The target is a band gap of 0.587 eV, within 0.100 eV. There are 9 crystals of space group Immm that contain oxygen to choose from. Candidates are calculated one by one, using PBE in ABINIT. Each candidate's mean nearest-neighbour distance comes from an earlier calculation. The table gathers these values.

| candidate | mean nearest-neighbour distance (Å) |
|---|---|
| TaBi2SbO8 | 2.0486 |
| HfGeSn2O8 | 1.9955 |
| GeSn3O8 | 1.9864 |
| Si3SnO8 | 1.8115 |
| Si3GeO8 | 1.7858 |
| Na2NiO2 | 2.0764 |
| SiGe3O8 | 1.8417 |
| Mg2ZnO3 | 2.1244 |
| Si2GeSnO8 | 1.8396 |

For crystals of space group Immm that contain oxygen, earlier results link two properties. When the mean nearest-neighbour distance is larger, the band gap is mostly smaller. The search follows this trend.

First comes HfGeSn2O8. Its result is 1.252 eV. Too high. The next candidate needs a larger mean nearest-neighbour distance. That is Na2NiO2, at 2.0764 Å. Its result is 0.487 eV. That is close enough to 0.587 eV. So this crystal is the answer. It took two runs.